# Picking a crystal by ionisation energy from among films with (11-20) faces that contain arsenic

We have 13 films with (11-20) faces that contain arsenic, and we want the one whose ionisation energy comes to 5.08 eV, give or take 0.02 eV. Each candidate gets its own LDA calculation in VASP 6.6.1.

From earlier calculations, we already know the band gap of each candidate:

| candidate | crystal structure | film | band gap (eV) |
|---|---|---|---|
| Al5AsP4(11-20) | R3m | 3.9 Å | 2.10 |
| Hg2AsI(11-20) | R3m | 4.5 Å | 1.96 |
| ZnSiAsP(11-20) | R3m | 3.8 Å | 1.35 |
| GaInAsN(11-20) | R3m | 3.7 Å | 1.74 |
| AlB3As2P2(11-20) | R3m | 3.4 Å | 1.34 |
| BeSnAs2(11-20) | R3m | 7.9 Å | 0.26 |
| GaAlAs2(11-20) | R3m | 4.0 Å | 1.62 |
| Al2BiAs(11-20) | R3m | 4.2 Å | 1.50 |
| Ga2In2As3P(11-20) | R3m | 4.1 Å | 1.53 |
| Ga2SbAs(11-20) | – | 8 Å, As at the surface | 1.14 |
| BeGeAs2(11-20) | R3m | 3.8 Å | 0.84 |
| In4As3N(11-20) | R3m | 8.1 Å | 0.61 |
| Al2Ga2InAs5(11-20) | R3m | 6.1 Å | 0.20 |

For films with (11-20) faces that contain arsenic, earlier results suggest that a larger band gap mostly goes with a higher ionisation energy. That tells us which candidate to try.

First up is Al5AsP4(11-20), with an ionisation energy of 6.11 eV. Too high. BeSnAs2(11-20), whose band gap is 0.26 eV, is smaller in band gap and gives 5.07 eV. So this crystal is the one we wanted, and we are done.